Among 12 crystals that contain indium, I want one whose bulk modulus is 57 GPa, within 6 GPa. I run SevenNet-0 in SevenNet, one candidate after another.

Known mean nearest-neighbour distances of the candidates, from earlier calculations:

| candidate | structure | mean nearest-neighbour distance (Å) |
|---|---|---|
| Ga3InN4 | Pm-3m | 2.2176 |
| La2Sc4GaInN8 | Cmmm | 2.2490 |
| InNi2Sb | P-6m2 | 2.5438 |
| GaIn2BiS6 | R3 | 2.5434 |
| GaIn4As5 | Imm2 | 2.6065 |
| AlInS3 | P6_3/mmc | 2.4415 |
| GaIn4As2P3 | I-4m2 | 2.5572 |
| In5SbAs2P2 | R3m | 2.6375 |
| Y3InP3N | P4/mmm | 2.7395 |
| KInRh | half-Heusler | 2.9565 |
| Ga5InAs5P | P1 | 2.4643 |
| YAlIn2N4 | Cmmm | 2.2428 |

Previous results for crystals that contain indium link mean nearest-neighbour distance and bulk modulus. Those with a larger mean nearest-neighbour distance mostly have a lower bulk modulus, and I choose on that basis.

Starting with In5SbAs2P2: 42 GPa. Too low a result was obtained, and the next candidate, GaIn4As2P3, was picked for its smaller mean nearest-neighbour distance of 2.5572 Å. Its result is 55 GPa. This crystal meets the target. Done after two runs.